Finding the strain along [100] under uniaxial stress that gives GaInN2 (P-4m2) a chosen transverse strain

For GaInN2 (P-4m2), the question is which strain along [100] under uniaxial stress gives a transverse strain of 0.26 % within 0.05 %. It is answered with PBE calculations, run in Quantum ESPRESSO. Calculations can be run only at the settings -2, -1, +1 and +2 %, so the answer has to be taken from among these values.

The result of the first run, at +1 %, is -0.27 %. It is known that a crystal that is stretched in one direction usually shrinks across it. As the value obtained so far is too low, the search moves to -2 %, and the result there is 0.53 %.

Drawing a straight line through the two latest points puts the target at roughly -1.0 %. At -1 %, the nearest available setting, the result is 0.27 %. This is close enough to the target to fall within the tolerance, and the search finishes with three runs.